### Biaxial strain in the (0001) plane as a control on the mean nearest-neighbour distance of ZnS (wurtzite)

For ZnS (wurtzite), the question is which biaxial strain in the (0001) plane yields a mean nearest-neighbour distance of 2.3276 Å within 0.0006 Å. Calculations with PBEsol, carried out in GPAW, provide the answer. Calculations are available only at the following settings: -0.8, 0, +0.8 and +1.6 %.

We begin at 0 %, where the calculation yields 2.3184 Å. The current value is too low, and the physics offers a clear guide here: stretching a crystal usually moves its atoms apart. Following this, the search turns to +1.6 %, where the value is 2.3289 Å. Since the results at 0 % and +1.6 % bracket the target, we try +0.8 %, which lies between them, and obtain 2.3257 Å. The search ends without a suitable setting. The target, 2.3276 Å, falls between the results for +0.8 % and +1.6 %, two adjacent settings, and neither lies within the tolerance. The nearer result is that of +1.6 %, at 2.3289 Å. Interpolating linearly between them suggests the target would be reached near +1.27 %.